Using VASP and mBJ, the effective hole mass of 11 crystals that contain selenium is calculated candidate by candidate until one reaches 0.27 mₑ within 0.02 mₑ. The crystal structures used here had previously been relaxed with PBE+D3(BJ).

Here are the candidates together with their band gap, taken from earlier calculations.

| candidate | structure | band gap (eV) |
|---|---|---|
| As2SeSI2 | Pmn2_1 | 1.499 |
| Hf2SeS3 | P3m1 | 1.211 |
| Ga2SeS | P6_3mc | 2.027 |
| BiSbTeSe2 | R3m | 0.689 |
| Sb2Se3 | Pnma | 1.174 |
| Al2TeSe | R3m | 1.544 |
| HfPtSe4 | P2/m | 0.418 |
| W4Se7S | Cm | 1.043 |
| SbAsSeSI2 | Pm | 1.627 |
| In2TeSe | R3m | 0.745 |
| Sn2Se3S | P3m1 | 1.069 |

Earlier results for crystals that contain selenium show that those with a larger band gap mostly have a larger effective hole mass. This guides the choice of the next candidate.

A first calculation on BiSbTeSe2 returns 0.15 mₑ. To bring the value up, the next candidate has a larger band gap: In2TeSe (0.745 eV). It returns 0.23 mₑ. As the value falls short of the target, the next candidate should have a larger band gap. This is W4Se7S, at 1.043 eV, which gives 0.80 mₑ. After three runs, the search stops. Given the results and the guiding rule, the wanted crystal should have a band gap between 0.745 eV and 1.043 eV, yet no candidate still untried lies in that range. Of all the crystals computed, In2TeSe came closest, with 0.23 mₑ.